### Selecting among films that contain potassium by ionisation energy

Among 13 films that contain potassium, we seek one with an ionisation energy of 6.4 eV, allowing a deviation of 0.1 eV. Each candidate is calculated separately with r2SCAN, using GPAW 26.7.0. Earlier calculations give the band gap of each candidate, and these values are listed in the following table.

```
candidate	crystal structure	film	band gap (eV)
KHgAs(11-20)	P6_3/mmc	4.5 Å	1.40
RbK2Cl3(010)	Immm	6.4 Å	5.62
KSeCN(010)	Pbcm	16.7 Å	4.19
KCSN(010)	Pbcm	9.9 Å	4.71
RbKS3(100)	Cmc2_1	7.4 Å	1.97
KMgBi(100)	P4/nmm	7.3 Å	0.74
K2HBrO(100)	P2_1/m	12.6 Å	4.02
KSb2(010)	C2/m	8.4 Å	0.45
K2SiF6(110)	Fm-3m	5.7 Å	7.91
CsK2I3(001)	–	12 Å, K at the surface	4.19
K5Br2Cl3(100)	C2/m	13.3 Å	4.46
KBiS2(11-20)	R-3m	4.2 Å	2.71
KNO3(11-20)	R3m	11.0 Å	3.55
```

Among films that contain potassium, earlier results indicate that a larger band gap mostly goes with a higher ionisation energy, so the search was steered by the band gap of each candidate. A first calculation, for RbKS3(100), returns 4.7 eV. The value falls short, so KSeCN(010) is calculated next, as its band gap of 4.19 eV is larger. This gives 5.8 eV. The last two results, joined by a straight line, point to a band gap of about 5.40 eV. Since RbK2Cl3(010) comes nearest among those left, with 5.62 eV, it is calculated next and gives 6.4 eV. With this the search ended, since this crystal meets the target of 6.4 eV, after three runs in total.